Here the pressure is varied until the calculated band gap of SrO (rock salt) lies within 0.008 eV of 3.135 eV. All runs use PBE in SIESTA. Runs are possible only at the following settings: 0, 5, 10 and 20 GPa.

Starting at 5 GPa, the workflow obtains 3.266 eV. The value lies above the target. Since one run alone does not reveal the direction, a second run is made at 0 GPa, which gives 3.302 eV. Following a straight line through the previous two runs, the target should lie near 23.2 GPa. The nearest setting that can be used is 20 GPa, and it yields 3.134 eV. This result lies within the tolerance around the target of 3.135 eV, so the search stops here after three runs.

The table below lists every run described above, in the order in which it was made.

| pressure (GPa) | band gap (eV) |
|---|---|
| 5 | 3.266 |
| 0 | 3.302 |
| 20 | 3.134 |